The aim was to find, among 13 films with (0001) faces, one whose work function is 5.02 eV to within 0.05 eV. I used PBEsol in VASP and calculated one candidate at a time. The table below lists the mean nearest-neighbour distance of each candidate, taken from earlier calculations.

| candidate | crystal structure | film | mean nearest-neighbour distance (Å) |
|---|---|---|---|
| In3Ni2(0001) | P-3m1 | 21.1 Å | 2.618 |
| LiZn2Hg(0001) | – | 7 Å, Zn at the surface | 2.773 |
| Li2Mg15Ag3(0001) | – | 12 Å, Li at the surface | 3.008 |
| Cu3Au2(0001) | – | 10 Å, Au at the surface | 2.514 |
| Ru3W(0001) | P6_3/mmc | 6.5 Å | 2.597 |
| TaMo4(0001) | R-3m | 13.7 Å | 2.623 |
| Mg3Sn(0001) | P6_3/mmc | 15.6 Å | 3.107 |
| Zn(0001) | – | 7 Å, Zn at the surface | 2.612 |
| La(0001) | P6_3/mmc | 14.7 Å | 3.538 |
| NbGe2(0001) | P6_222 | 9.0 Å | 2.628 |
| Co3Ir2(0001) | – | 10 Å, Ir at the surface | 2.437 |
| CrMoSn4(0001) | – | 10 Å, Mo at the surface | 2.770 |
| MoPb2(0001) | P6_422 | 10.1 Å | 2.724 |

I relied on a trend seen in earlier results for films with (0001) faces: where the mean nearest-neighbour distance is larger, the work function mostly falls.

I started with CrMoSn4(0001), which gives 4.32 eV.

Too low, so I looked for a smaller mean nearest-neighbour distance and took Cu3Au2(0001) (2.514 Å). The result is 4.99 eV.

This is the crystal sought, with a value that matches 5.02 eV within the tolerance.